### Target density of states near the Fermi level of FeNi2Pt (Pmmm): scan over biaxial strain in the (001) plane

The aim was to find the biaxial strain in the (001) plane at which the density of states near the Fermi level of FeNi2Pt (Pmmm) reached 1.243 states/eV per atom, within 0.008 states/eV per atom. This was answered with LDA calculations in VASP. The set of settings was fixed in advance at -2.4, -1.2, +1.2 and +2.4 %, so runs could be made at these values only.

The search began at -2.4 %, which gave 1.132 states/eV per atom. With the first run already at the end of the available settings and its result too low, only one side was left to search. The run at -1.2 % followed and gave 1.160 states/eV per atom. The last two runs, joined by a straight line, met the target near +2.4 %. The next run used +2.4 %, as near as was available, and gave 1.285 states/eV per atom. A straight line through the last two runs reached the target at about +1.2 %. The nearest setting available, +1.2 %, gave 1.239 states/eV per atom. The result fell within the tolerance, and no further runs were needed.